Finding the biaxial strain in the (0001) plane that gives Zn2SiSnO6 (R3) a chosen minimum direct gap

Our goal: tune the biaxial strain in the (0001) plane until the minimum direct gap of Zn2SiSnO6 (R3) comes to 2.23 eV, to within 0.02 eV. Each run is a PBE+D3(BJ) calculation done in CP2K. The crystal structures were relaxed beforehand with PBEsol, and these calculations start from those structures. The list of possible settings is short: 0, +0.8, +1.6 and +2.4 %. Nothing outside that list can be run.

Starting at 0 %, we get 2.46 eV. Since the first run sat at one end of the range and its value was already too high, there is only one direction left to go. So we move to +1.6 %, which gives 2.23 eV. That falls within the tolerance, so we are done.